Calculations with MACE-MPA-0, performed in MACE, are used to determine the biaxial strain in the (110) plane at which CaSn3 (Cu3Au type) attains a volume per atom of 27.89 Å³, to within 0.10 Å³. The set of settings at which calculations were possible is limited to -3, -1.5, 0, +1.5 and +3 %.

The first calculation, at 0 %, gives 27.19 Å³. Given that the present result is too low, and given that stretching a crystal usually gives it more volume, the appropriate next setting is +1.5 %. It gives 27.69 Å³. The value approached the target without reaching it, so the setting is taken further, to +3 %, where the result is 28.25 Å³. Between the adjacent settings +1.5 % and +3 % the result passes the target of 27.89 Å³, but neither lies within the tolerance. The nearest result is that of +1.5 %, namely 27.69 Å³. By linear interpolation, the target would be reached at about +2.0 %.